PBEsol calculations in VASP are used to find the strain along [11-20] under uniaxial stress at which the density of MoN (P6_3/mmc) equals 9.29 g/cm³ to within 0.01 g/cm³. Runs are available at -0.8, 0, +0.8 and +1.6 % and at no other settings.

At +1.6 %, the starting point, the calculation yields 9.21 g/cm³.

The value obtained so far is too low. Since stretching a crystal usually lowers its density, the next run uses 0 %, which gives 9.29 g/cm³.

With this result inside the tolerance, we stop after two runs.